A crystal with the wanted formation energy, picked from crystals that contain molybdenum

Goal: find which of 12 crystals that contain molybdenum has a formation energy of -0.601 eV/atom, within 0.090 eV/atom. We calculate the formation energy one candidate at a time with r2SCAN in the unnamed code.

We already have the mean atomic mass for all candidates, listed here:

| candidate | structure | mean atomic mass (u) |
|---|---|---|
| MoSe3 | ReO3 type | 83.2 |
| ReMoO6 | P4/mmm | 47.3 |
| TaWMo2N2 | P4mm | 97.5 |
| ZrMo2CN2 | P3m1 | 53.9 |
| V3MoO8 | C2/m | 31.4 |
| MoO3 | P4/nmm | 36.0 |
| HfTi2Mo3N6 | P3m1 | 53.8 |
| AlNi2Mo | Heusler | 60.1 |
| NbNiMo2 | Heusler | 85.9 |
| CoMo | P4/mmm | 77.4 |
| PdRh7Mo | Imm2 | 102.5 |
| Mo6Si2Ge | P-62m | 78.3 |

For crystals that contain molybdenum, past results show mean atomic mass and formation energy mostly rising together: a higher mean atomic mass, a higher formation energy. That steers the search.

First candidate: PdRh7Mo, with a formation energy of -0.117 eV/atom. The last result is above the target, so the search moves to a lower mean atomic mass. NbNiMo2, with 85.9 u, gives 0.259 eV/atom. That went the wrong way for NbNiMo2. Mean atomic mass clearly isn't the whole story, but the search goes on. Since the value exceeds the target, the next candidate is AlNi2Mo, whose mean atomic mass is lower at 60.1 u. Its result is -0.179 eV/atom. The linear estimate points to a mean atomic mass of about 35.2 u. Closest among the rest is MoO3, with 36.0 u. Result: -2.041 eV/atom. Drawing a straight line through the two latest points suggests a mean atomic mass near 54.6 u. So next is ZrMo2CN2 (53.9 u): -0.593 eV/atom. That matches -0.601 eV/atom within the tolerance, so this is our crystal.